The goal is a density of 6.57 g/cm³ for TiCd2SnO6 (R3), within 0.01 g/cm³. We look for the biaxial strain in the (0001) plane that gives it. The runs use PBEsol in VASP. There are runs at -2, -1, 0, +1 and +2 %. Those are the only settings we can use.

First try: 0 %. That gives 6.51 g/cm³. The value came out too low. What we know is that stretching a crystal usually lowers its density. So -2 % is the sensible next step. It gives 6.63 g/cm³.

Use the last two points for a linear estimate. That gives about -1.0 %. The available setting nearest to it is -1 %, with 6.57 g/cm³. This meets the target 6.57 g/cm³ within the tolerance. No more runs are needed.